The strain along [100] under uniaxial stress is sought at which CdSn5O6 (Cm) has a uniaxial stress of 0.7 GPa (tolerance 0.1 GPa). Runs are done with LDA in SIESTA 5.4.2. The search is confined to -1.5, -0.75, +0.75 and +1.5 %, since runs are possible at these settings only.

The first run, at +1.5 %, gives 1.3 GPa. Status: the value is too high. It is known that more stretching needs more tensile stress. Setting +0.75 % lies on the side this indicates, and its result is 0.7 GPa. This agrees with the target within tolerance, which ends the search.